# Locating a target elastic constant C12 among crystals that contain selenium

Among 8 crystals that contain selenium, one with an elastic constant C12 of 58.38 GPa, within 1.00 GPa, is sought. The elastic constant C12 is calculated for one candidate after another with MACE-MPA-0 in MACE 0.3.16.

Earlier calculations give the following values of the volume per atom for the candidates.

<table>
<tr><th>candidate</th><th>volume per atom (Å³)</th></tr>
<tr><td>In2CuSbSe2 (I-4m2)</td><td>28.89</td></tr>
<tr><td>AlGaSe3 (R32)</td><td>21.55</td></tr>
<tr><td>Zn2TeSe (P-6m2)</td><td>21.70</td></tr>
<tr><td>Be2Cd4Se3S3 (P3m1)</td><td>23.80</td></tr>
<tr><td>Pb6SeS5 (P-3m1)</td><td>27.74</td></tr>
<tr><td>CuGeBiSe (R3m)</td><td>26.67</td></tr>
<tr><td>LiInSe (P4/mmm)</td><td>26.35</td></tr>
<tr><td>ZnCdSe2 (I-42d)</td><td>26.76</td></tr>
</table>

Earlier results for crystals that contain selenium show that a larger volume per atom mostly goes with a lower elastic constant C12. This is used to guide the choice.

An elastic constant C12 of 45.42 GPa is obtained for the first candidate, Be2Cd4Se3S3. This is too low, so a crystal with a smaller volume per atom is taken next: AlGaSe3, with 21.55 Å³. It gives 59.48 GPa. Linear estimation from the last two results gives a volume per atom of about 21.73 Å³. The nearest remaining candidate, Zn2TeSe (21.70 Å³), is calculated and gives 58.53 GPa. The target is met by this crystal, so no further candidates are examined.